Calculations with PET-OMat-S in UPET 0.3.1 are made, one candidate after another, to find which of 16 crystals that contain molybdenum reaches a maximum zone-centre phonon frequency without LO shift of 492.81 cm⁻¹ within 20.00 cm⁻¹. Previous calculations have established the mean nearest-neighbour distance of all candidates. The values are collected in the table that follows.

```
candidate,structure,mean nearest-neighbour distance (Å)
WMo3N4,P3m1,2.17
Al2Mo,I4/mmm,2.69
NbMoN2,P-3m1,2.20
RuMoSiGe,Pmm2,2.57
Cr3Ga2Mo3,R32,2.45
TaNbMo2,C2/m,2.77
Nb3MoCN3,Pmm2,2.18
Ta3MoSi4,Pm,2.53
NiMo,WC type,2.64
Ta3MoN2,P3m1,2.17
NiMoSi,half-Heusler,2.42
NiMoSiGe,Pmm2,2.55
NbMoCN,P4/mmm,2.20
NbW2Mo2,Fmm2,2.74
VW2MoSi8,Cmmm,2.60
W3MoO12,Cmmm,1.92
```

Earlier results for crystals that contain molybdenum show that those with a larger mean nearest-neighbour distance mostly have a lower maximum zone-centre phonon frequency without LO shift. This guides the choice of candidates.

For VW2MoSi8, the first candidate, the calculation yields 436.86 cm⁻¹. A smaller mean nearest-neighbour distance is called for, as the last value was too low. For Ta3MoSi4, with a mean nearest-neighbour distance of 2.53 Å, the calculation gives 435.49 cm⁻¹. This runs counter to the guiding tendency: Ta3MoSi4 is further from the target than before. The mean nearest-neighbour distance accounts for the result only in part, and the search continues. Since the value is too low, NiMoSi is calculated next, its mean nearest-neighbour distance (2.42 Å) being smaller. The result is 277.32 cm⁻¹. The calculation for NiMoSi does not follow the rule of thumb, as the result moves away from the target. Other factors besides the mean nearest-neighbour distance are evidently involved, and further candidates are considered. Since the value is too low, WMo3N4 is calculated next, its mean nearest-neighbour distance (2.17 Å) being smaller. The result is 611.67 cm⁻¹. This is too high, so a crystal with a larger mean nearest-neighbour distance is taken next: NbMoN2, whose mean nearest-neighbour distance is 2.20 Å. It gives 505.63 cm⁻¹. This crystal therefore meets the requirement, and the search ends.